Among 10 crystals that contain titanium, a crystal with a formation energy of -2.763 eV/atom, within 0.100 eV/atom, is sought. Each candidate is calculated in turn with PBEsol using Quantum ESPRESSO 7.5. The mean atomic mass of each candidate is already known and is listed below.

| candidate | structure | mean atomic mass (u) |
|---|---|---|
| Ti2Mo2CN3 | R3m | 42.71 |
| Zr2HfTiO8 | P-4m2 | 44.73 |
| TiWO4 | I-4m2 | 49.28 |
| ZrTi2MoSi4 | Pmmm | 49.41 |
| Ti5Al2C3 | R-3m | 32.93 |
| TiW2 | CdI2 type | 138.52 |
| ZrTi2N3 | P-3m1 | 38.16 |
| Ca2ZrTiO6 | I4/m | 31.52 |
| TiCo2O4 | spinel | 32.82 |
| TiAgPd2 | Heusler | 92.14 |

As a guide, earlier data on crystals that contain titanium show that the formation energy is mostly higher for those whose mean atomic mass is higher. The calculation for TiW2, chosen first, gives a formation energy of -0.083 eV/atom. This is above the target, so the next candidate has a lower mean atomic mass: ZrTi2MoSi4, with a mean atomic mass of 49.41 u. It gives -0.481 eV/atom. The value lies above the target, so Ca2ZrTiO6, whose mean atomic mass is lower at 31.52 u, is calculated next. It gives -3.278 eV/atom. A straight line through the last two results puts the target at a mean atomic mass of about 34.81 u. Of the remaining candidates, Ti5Al2C3 comes nearest (32.93 u) and gives -0.816 eV/atom. The result is too high. The next candidate, TiCo2O4, has a lower mean atomic mass (32.82 u) and gives -1.710 eV/atom. Outcome of the screening: no match. Expected range of mean atomic mass, from the results and the search rule: 31.52 u to 32.82 u. Untried candidates in that range: none. Closest computed value: -3.278 eV/atom, for Ca2ZrTiO6.